This brief searches 9 crystals of space group P-6m2 that contain selenium for one whose minimum direct gap is 3.40 eV, to within 0.04 eV. Each candidate is calculated in turn with GLLB-SC, using GPAW. All geometries had been relaxed with r2SCAN+D3(BJ) prior to the calculations reported here.

The table below lists the mean atomic mass of each candidate, which is already known.

```
candidate,mean atomic mass (u)
GaInSe2,86
AlSe,53
MoTeSe,101
WMoSe2S2,84
WMoSe4,99
WSeS,98
WMoTe2Se2,115
InSe,97
GaSe,74
```

The choice here is guided by earlier results for crystals of space group P-6m2 that contain selenium: a higher mean atomic mass mostly comes with a smaller minimum direct gap.

For WMoTe2Se2, the first candidate, the calculated minimum direct gap is 0.48 eV. To bring the value up, the search moves to a lower mean atomic mass. With 53 u, AlSe is chosen, and it gives 3.40 eV. This is the crystal that was sought, and no further candidates need to be checked.